At which share of Ge replaced by Si does the effective electron mass of Ge3N4 (P31c) reach 0.267 mₑ, within 0.020 mₑ? We answer this with LDA calculations in VASP. Keep in mind that runs are possible only at 0, 25, 66.7, 75 and 100 %.

Our first calculation is at 66.7 %. It gives 0.504 mₑ. That is too high, and from a single run we cannot tell which way to go. A second run at 100 % gives 0.695 mₑ.

Drawing a straight line through the last two points, we expect the target at about 25.4 %. At 25 %, the nearest setting we can use, the result is 0.341 mₑ. A straight line through the last two runs reaches the target at about 9.3 %. The nearest setting available is 0 %, and it gives 0.278 mₑ. That is within the tolerance, and the search ends here.

Here are the runs from this section once more, in the order in which they were done.

| share replaced (%) | electron mass (mₑ) |
|---|---|
| 66.7 | 0.504 |
| 100 | 0.695 |
| 25 | 0.341 |
| 0 | 0.278 |